We search 8 crystals of space group C2/m for a maximum zone-centre phonon frequency without LO shift of 182.9 cm⁻¹, allowing a deviation of 20.0 cm⁻¹. The calculations, one candidate at a time, use PET-MAD-S 1.6 in UPET.

Earlier calculations already give the bulk modulus for each candidate, as listed in the following table.

| candidate | bulk modulus (GPa) |
|---|---|
| Ge3SnSe4 | 50.6 |
| ZnPtSe2 | 54.0 |
| Ti5SnN6 | 255.4 |
| ScAl2In3N6 | 217.4 |
| TaW3Si8 | 188.2 |
| Hf2Ti3NbN6 | 240.7 |
| Cd2Sn2Te3Se | 45.5 |
| TaW6 | 219.9 |

We can guide the search with a trend seen in earlier results for crystals of space group C2/m: where the bulk modulus is higher, the maximum zone-centre phonon frequency without LO shift is mostly higher as well.

As a first candidate we take Ti5SnN6, which gives 672.9 cm⁻¹. Because the value is above the target, we look for a lower bulk modulus and take ZnPtSe2 (54.0 GPa). Its result is 284.9 cm⁻¹. Too high. A crystal with a lower bulk modulus should bring us closer, so we try Cd2Sn2Te3Se with 45.5 GPa, which gives 126.0 cm⁻¹. Because the value is below the target, we look for a higher bulk modulus and take Ge3SnSe4 (50.6 GPa). Its result is 173.3 cm⁻¹. This matches the target of 182.9 cm⁻¹, so the search stops after four runs.